# Selecting among crystals of space group P3m1 by density

We screened 12 crystals of space group P3m1 for a density of 7.2 g/cm³, within 0.2 g/cm³, by calculating one candidate at a time with r2SCAN+D3(BJ) in VASP.

Each candidate is listed below together with its known mean atomic mass.

| candidate | mean atomic mass (u) |
|---|---|
| InB2PN2 | 32.57 |
| Ti3TeSe5 | 74.01 |
| HfWSe2S2 | 97.40 |
| WMoSeS3 | 75.82 |
| ReW3Se4S4 | 98.49 |
| Mg2AsCl | 39.75 |
| Bi8Se3S | 161.73 |
| Nb3MoSeS7 | 56.50 |
| In2As3P4N3 | 51.69 |
| W3MoSeS7 | 79.24 |
| Al4Se3S | 47.11 |
| InB5N6 | 21.08 |

Previous results on crystals of space group P3m1 showed the mean atomic mass and the density mostly rising together, those with a higher mean atomic mass having a higher density. This guided the search. The calculation for InB2PN2, the first candidate, yielded 5.3 g/cm³. As the result was too low, Ti3TeSe5 followed, with a higher mean atomic mass of 74.01 u. It gave 5.4 g/cm³. The value lay below the target, and the search moved to a higher mean atomic mass. The candidate ReW3Se4S4, with a mean atomic mass of 98.49 u, gave 8.5 g/cm³. From a straight line through the two latest results, the target was expected near a mean atomic mass of 88.22 u. We therefore calculated W3MoSeS7, with 79.24 u, and obtained 7.2 g/cm³. This crystal was therefore identified as the one sought, and the search ended after four runs.